This report tracks a search among 9 crystals of space group P31c for a minimum direct gap of 4.56 eV within 0.10 eV, using r2SCAN in VASP 6.6.1, one candidate per run.

For guidance, the table gives the mean atomic mass of every candidate, already known.

| candidate | mean atomic mass (u) |
|---|---|
| Ge3N4 | 39.13 |
| Sn3N4 | 58.88 |
| KAlSiO4 | 22.59 |
| Si3N4 | 20.04 |
| Zr3Si3N8 | 33.57 |
| KAlSnO4 | 35.54 |
| Bi2O3 | 93.19 |
| KAlGeO4 | 28.96 |
| Si3Ge3N8 | 29.59 |

In earlier results for crystals of space group P31c, the minimum direct gap is mostly smaller where the mean atomic mass is higher. This is used to pick candidates.

1. Run 1, Bi2O3: 2.05 eV.
2. This is too low, so next is a crystal with a lower mean atomic mass: Sn3N4, with 58.88 u. It gives 0.73 eV.
3. Contrary to the rule of thumb, Sn3N4 moved the result away from the target. Mean atomic mass alone does not decide it, and we go on. Since the value is too low, we pick Si3N4, whose mean atomic mass is lower at 20.04 u. The result is 5.40 eV.
4. A linear estimate from the last two results places the target near a mean atomic mass of 27.03 u. The closest remaining candidate is KAlGeO4, at 28.96 u, which gives 4.50 eV.

With the target, 4.56 eV, met, this is the crystal sought. The search ends after four runs.